**Search over strain along [001] under uniaxial stress for a chosen uniaxial stress of RuSnPb2O6 (I4/m)**

At which strain along [001] under uniaxial stress does the uniaxial stress of RuSnPb2O6 (I4/m) come to -2.6 GPa, within 0.2 GPa? This was determined from MACE-MPA-0 calculations in MACE. It should be kept in mind that calculations are possible at -1.6, -0.8, +0.8 and +1.6 % and at no other settings.

Starting at +1.6 %, the result is 2.4 GPa. The value so far is too high. Since more stretching needs more tensile stress, the next run uses +0.8 %, which gives 1.2 GPa. The linear estimate based on the last two points is about -1.73 %. Since -1.6 % is the nearest setting that can be used, it was run next and yields -2.6 GPa. This falls within the tolerance, so the search is complete after three runs.